Finding the share of Te replaced by Se that gives Bi5SbTe9 (single layer) the wanted lattice parameter b

Using r2SCAN in the unnamed plane-wave code, I search for the share of Te replaced by Se at which the lattice parameter b of Bi5SbTe9 (single layer) equals 22.630 Å, within 0.060 Å. The settings at which I am able to carry out runs are 0, 11.1, 66.7, 77.8 and 100 %.

I start with a run at 66.7 % and obtain 21.975 Å.
The value so far is too low, but I do not yet know which way to go. A second run at 0 % gives 22.811 Å.
Fitting a straight line through the two latest runs, I estimate 14 %. At 11.1 %, the closest setting available, the value is 22.654 Å.
With this I have reached 22.630 Å within the tolerance, after three runs in all.